Search among point defects in crystals that contain sulfur for a prescribed maximum gap near the Fermi level

Which of 12 point defects in crystals that contain sulfur has a maximum gap near the Fermi level of 1.09 eV within 0.04 eV? To answer this, the maximum gap near the Fermi level was calculated candidate by candidate using r2SCAN in VASP. Earlier calculations give the following values of the change in volume per atom for the candidates.

| candidate | crystal structure | defect | change in volume (%) |
|---|---|---|---|
| Pb2TeS | R-3m | 14.3% As | -1.830 |
| YTlS2 | R-3m | 14.3% Sn | -0.452 |
| CdS | wurtzite | Hg-doped, cell of 36 atoms | 0.135 |
| Mg3SeS2 | P3m1 | Bi-doped, cell of 24 atoms | 4.175 |
| MgCdS2 | R-3m | In-doped, cell of 28 atoms | 0.649 |
| Pb4TeSe2S | Pmmm | As-doped, cell of 32 atoms | -0.239 |
| AlGaTeS2 | Imm2 | Bi-doped, cell of 30 atoms | 0.295 |
| PtS | P4_2/mmc | Pd-doped, cell of 32 atoms | 0.059 |
| InAgS2 | I-42d | 12.5% Zn | -0.259 |
| Cd3HgS4 | Amm2 | Ga-doped, cell of 32 atoms | -0.681 |
| Zn2SeS | P-4m2 | Cd-doped, cell of 32 atoms | 1.644 |
| Cd2HgS3 | I-4m2 | P-doped, cell of 30 atoms | -0.039 |

The choice of candidates relied on earlier results for point defects in crystals that contain sulfur, in which the maximum gap near the Fermi level is mostly larger where the change in volume per atom is larger.

1. Starting with Pd-doped PtS, the maximum gap near the Fermi level comes out as 0.60 eV.
2. The result is too low. The next candidate, In-doped MgCdS2, has a larger change in volume per atom (0.649 %) and gives 1.62 eV.
3. Connecting the last two results by a straight line gives a change in volume per atom of about 0.342 % for the target. The next candidate, Bi-doped AlGaTeS2 (0.295 %), gives 1.06 eV.

With this result within the tolerance, the search is complete. It required three runs.